We want the share of Te replaced by S at which KLiTe (P4/nmm) has a lattice parameter a of 4.68 Å, within 0.03 Å. The calculations for this are done with PBEsol in VASP 6.6.1. We can only run the calculations at the following settings: 0, 25, 50, 75 and 100 %. Values in between are not available.

Our first run is at 0 %. It gives 4.78 Å. Here is what we know so far: the first run used the end of the range, and its value is too high. The remaining settings all lie on one side of it. Trying 25 % next, we get 4.68 Å. This falls within the tolerance, so the search is finished.